### Determination of the biaxial strain in the (001) plane that yields a prescribed in-plane stress in TaWMo6 (Pm)

The aim is an in-plane stress of -2.40 GPa for TaWMo6 (Pm), with a tolerance of 0.40 GPa. The required biaxial strain in the (001) plane is located by a series of PBEsol calculations in VASP 6.6.1. The settings considered here are restricted to -1, -0.5, +0.5 and +1 %.

The search is begun at -1 %, where -4.47 GPa is found.

It is known that more stretching needs more tensile stress. With the current value too low, the calculation was therefore repeated at -0.5 %, which yielded -2.20 GPa.

This lies within the tolerance, and the search was concluded after two runs.